The task is to find, among 11 crystals that contain cadmium, one with a band gap of 0.512 eV within 0.100 eV. Candidates are calculated one by one with MS2 in GPAW 26.7.0. The following table lists the mean nearest-neighbour distance for every candidate, taken from earlier calculations.

| candidate | structure | mean nearest-neighbour distance (Å) |
|---|---|---|
| Cd2TeSe | P3m1 | 2.6890 |
| CdSiAs2 | I-42d | 2.4309 |
| BaCd2As2 | P-3m1 | 2.8502 |
| CdSO4 | I-4 | 1.6023 |
| MgCdTe2 | P-3m1 | 2.9787 |
| CdSe | wurtzite | 2.6444 |
| CdF2 | fluorite | 2.3324 |
| KCdF3 | cubic perovskite | 2.3824 |
| Cd2HgSeS2 | P3m1 | 2.5714 |
| ZnCdSeS | R3m | 2.4134 |
| Cd4TeSeS2 | Cm | 2.5939 |

The search is guided by a trend seen in earlier results for crystals that contain cadmium: where the mean nearest-neighbour distance is larger, the band gap is mostly smaller.

The first candidate is ZnCdSeS, with a band gap of 1.483 eV.

Too high, so the search moves to a larger mean nearest-neighbour distance. The choice is Cd2TeSe, with 2.6890 Å, which gives 0.564 eV.

The result lies within the tolerance, so this crystal is the one sought. The search took two runs.